**A search of crystals that contain calcium for a given band gap**

Which of 14 crystals that contain calcium has a band gap of 3.22 eV, within 0.10 eV? To find out, the band gap was calculated for one candidate after another with PBE+D3 in CP2K. All structures had first been relaxed with PBEsol, and these relaxed structures were then used for the calculations. The mean atomic mass of each candidate is already known and is listed in the table below.

```
candidate     structure  mean atomic mass (u)
Ca2Ga2HgO6         R-3m                  46.9
CaCd3O4           Pm-3m                  55.2
SrCa3O4            C2/m                  34.0
CaSb2            P2_1/m                  94.5
CaCdO2           P4/mmm                  46.1
CaLiAlF6           P312                  20.9
CaCd2P2           P-3m1                  65.4
CaLuB6C6            R3m                  25.1
CaO           rock salt                  28.0
Ca6GeSnO2        P4/mmm                  46.4
Sr3Ca3Au2Hg2       Amm2                 117.8
Ca4As2O          I4/mmm                  46.6
Ca2Cd2SO3        P4/mmm                  48.1
Ba2CaSi6          P-3m1                  53.7
```

In earlier results for crystals that contain calcium, the mean atomic mass and the band gap mostly move in opposite directions, with a higher mean atomic mass going with a smaller band gap, and this guided the choice.

I began with CaO, which gives 3.69 eV.

As this is too high, a crystal with a higher mean atomic mass was needed, and SrCa3O4, at 34.0 u, gives 3.49 eV.

The last two results give a linear estimate of about 42.1 u for the mean atomic mass. Among those left, CaCdO2 comes nearest at 46.1 u, and its result is 0.44 eV.

The search therefore ended without a match. On the basis of the results so far and the rule guiding the search, the crystal being sought should have a mean atomic mass between 34.0 u and 46.1 u, yet none of the untried candidates falls within that range. The closest result was that of SrCa3O4, at 3.49 eV.